## Finding a target formation energy among crystals of space group P2

I am searching 9 crystals of space group P2 for a formation energy of -0.6150 eV/atom, within 0.1000 eV/atom, calculating one candidate at a time with r2SCAN in the unnamed plane-wave code. Listing the volume per atom of each candidate, taken from calculations done before:

| candidate | volume per atom (Å³) |
|---|---|
| GeSnBi2Sb2Te8 | 34.7 |
| Zn6TeSe3S2 | 20.5 |
| TaNbBi2O8 | 13.3 |
| TiSiO4 | 16.3 |
| HfSiSn2O8 | 10.8 |
| Hf2TiSnO8 | 13.3 |
| SiGeSn2O8 | 10.0 |
| Hg6TeSe3S2 | 27.5 |
| Cd6TeSe3S2 | 25.4 |

Previous results for crystals of space group P2 link a larger volume per atom with a higher formation energy in most cases, and I choose the next candidate with that in mind.

The first candidate is GeSnBi2Sb2Te8, and its formation energy comes out as -0.0874 eV/atom.

The result is above the target, so I picked Hg6TeSe3S2, with a smaller volume per atom of 27.5 Å³. Result: -0.1944 eV/atom.

Above target. Next candidate: Cd6TeSe3S2, volume per atom 25.4 Å³, which is smaller. It gives -0.6430 eV/atom.

Close enough to -0.6150 eV/atom. This is the one.